To find which of 12 crystals that contain mercury has a mean nearest-neighbour distance of 2.5360 Å, within 0.0100 Å, we run Stillinger-Weber calculations in LAMMPS 22 Jul 2025 on one candidate at a time. This table lists the known mean atomic mass of each candidate.

<table>
<tr><th>candidate</th><th>structure</th><th>mean atomic mass (u)</th></tr>
<tr><td>Cd2Hg2Te3Se</td><td>Cm</td><td>136.0</td></tr>
<tr><td>Cd2HgSe2S</td><td>Imm2</td><td>102.6</td></tr>
<tr><td>Cd2HgSe2S</td><td>I-4m2</td><td>102.6</td></tr>
<tr><td>Zn2Hg3Se2S3</td><td>Cm</td><td>98.7</td></tr>
<tr><td>Cd3HgTeSe3</td><td>P3m1</td><td>112.8</td></tr>
<tr><td>Zn3Cd2HgS6</td><td>P3m1</td><td>67.8</td></tr>
<tr><td>Cd3HgTe2Se2</td><td>Pm</td><td>118.9</td></tr>
<tr><td>Cd4Hg2Te4SeS</td><td>C2</td><td>122.7</td></tr>
<tr><td>Cd3HgSe2S2</td><td>Cm</td><td>95.0</td></tr>
<tr><td>Zn3HgTeS3</td><td>Cm</td><td>77.6</td></tr>
<tr><td>CdHgTeSe</td><td>Pm</td><td>129.9</td></tr>
<tr><td>Zn2CdHg2Te5</td><td>Cm</td><td>128.2</td></tr>
</table>

Earlier results show a rule for crystals that contain mercury: if the mean atomic mass is higher, the mean nearest-neighbour distance is mostly larger too. The choice follows this rule.

The calculation for Cd2Hg2Te3Se, the first candidate, gives 2.7121 Å. Too high. We pick a crystal with a lower mean atomic mass, Cd2HgSe2S (I-4m2) (102.6 u), and get 2.5821 Å. From the last two results, a linear estimate gives a mean atomic mass of about 90.8 u. We take Cd3HgSe2S2, the nearest remaining crystal at 95.0 u, and get 2.5577 Å. To come down, we choose Zn3HgTeS3, whose mean atomic mass is lower, at 77.6 u. Its result is 2.4318 Å. Here the search finds nothing. Going by the results and by the rule that guided the search, the mean atomic mass of the wanted crystal should lie between 77.6 u and 95.0 u. No untried candidate has a mean atomic mass in that range. Of all results, the one for Cd3HgSe2S2 came closest, at 2.5577 Å.